Question: which strain along [0001] under uniaxial stress brings the minimum optical phonon frequency of HfN (NiAs type) to 111.9 cm⁻¹, within 0.6 cm⁻¹? We use PBE calculations in CP2K to find out. Only the settings 0, +1.2, +2.4 and +3.6 % can be used for the runs.

The search starts at 0 %, with a result of 124.1 cm⁻¹. The first setting was at the edge of the range. Its result is too high. The remaining settings all lie on one side of it. Next comes +2.4 %, which gives 116.3 cm⁻¹. A straight line through the last two runs reaches the target at about +3.8 %. The nearest available setting is +3.6 %. It gives 112.0 cm⁻¹. We are close enough to 111.9 cm⁻¹ now, so we stop. In total we made three runs.